**Finding the biaxial strain in the (0001) plane at which MgZnCd2S4 (P3m1) reaches a given mean nearest-neighbour distance**

Which biaxial strain in the (0001) plane gives MgZnCd2S4 (P3m1) a mean nearest-neighbour distance of 2.430 Å, to within 0.001 Å? Calculations with PET-OMAD-S in UPET are used to find out. Consider only 0, +0.5, +1 and +1.5 %, since runs at any other setting are not possible here.

The first run, at 0 %, gives 2.419 Å. The current result is too low. It is known that stretching a crystal usually moves its atoms apart. The search therefore moves to +0.5 %, which gives 2.423 Å. The line through the two most recent results meets the target at roughly +1.38 %. Rounded to an available setting, this is +1.5 %, giving 2.430 Å. The result is within the tolerance of the target value, so no further run is needed. The search took three runs.